The question addressed here is what biaxial strain in the (001) plane gives SiGe4Sn (Imm2) a strain normal to the plane of 0.759 %, to within 0.100 %. Each step is a calculation with PBE, carried out in CP2K 2026.2. The available settings are limited to -2, -1, +1 and +2 %.

At −2 %, the starting point, the result is 1.526 %. The current value is too high, and a crystal that is stretched in a plane usually gets thinner across it. The search therefore continued with −1 %, which produced 0.767 %. This meets the target within the tolerance, and the search finished after two runs.